The aim is a crystal with a formation energy of −1.3303 eV/atom, within 0.0900 eV/atom, chosen from 13 crystals that contain chlorine. Candidates are calculated one by one with PBE+D4 in CP2K 2026.2.

Earlier calculations give me the mean nearest-neighbour distance for each candidate, as follows.

| candidate | structure | mean nearest-neighbour distance (Å) |
|---|---|---|
| Rb2CaH2Cl2 | P4/mmm | 2.703 |
| CaAg2H2Cl2 | P4/mmm | 2.328 |
| Cd2PCl | P3m1 | 2.560 |
| K3AgCl4 | Pm-3m | 3.059 |
| Ca4Cd4As3PCl4 | P-6m2 | 2.677 |
| Cs2CaH2Cl2 | P4/mmm | 2.781 |
| BaSr2Cl6 | P-6 | 3.057 |
| RbCl | rock salt | 3.323 |
| NaCl | rock salt | 2.834 |
| KCl | CsCl type | 3.284 |
| Ba2SrCl6 | P-62m | 3.115 |
| LiCl | rock salt | 2.541 |
| LaSbN2Cl2 | Pmm2 | 2.405 |

Earlier results for crystals that contain chlorine show that those with a larger mean nearest-neighbour distance mostly have a lower formation energy. I use this to guide my choice. Starting with LaSbN2Cl2, I get −0.6810 eV/atom. That is too high, so I turn to a crystal with a larger mean nearest-neighbour distance: Rb2CaH2Cl2, at 2.703 Å. It gives −1.3396 eV/atom. That meets the target −1.3303 eV/atom within the tolerance, so the search ends with this crystal.